Among 11 crystals of space group Amm2 that contain tin, we search for one with a shear modulus of 38 GPa within 3 GPa. Candidates are computed one by one using MACE-MPA-0 in MACE 0.3.16.

The table below lists the volume per atom of each candidate, known from earlier calculations.

```
candidate,volume per atom (Å³)
Ni3Cu3Sn2,13.633
In5Au3Sn3Sb,27.114
Mn5NiGeSn,13.325
Zn2Cu4GeSnSe8,23.253
Ba3ZrNbSnO9,14.938
In2Au2SnSb,25.840
Li8TiSnO8,10.692
Mn3Cu3Sn2,14.901
Ba3ZrHfSnO9,14.969
HfCd2Cu4SnS8,21.723
SrSn2PbO6,13.924
```

Earlier results for crystals of space group Amm2 that contain tin indicate that those with a larger volume per atom mostly have a lower shear modulus, which is used to guide the search.

First in line is In5Au3Sn3Sb, with a shear modulus of 6 GPa. A smaller volume per atom is needed, and HfCd2Cu4SnS8 (21.723 Å³) is calculated next, returning 20 GPa. The linear estimate for volume per atom is about 14.792 Å³. Of the remaining candidates, Mn3Cu3Sn2 (14.901 Å³) is nearest and returns 38 GPa. The result matches the target of 38 GPa, so this crystal is the one sought.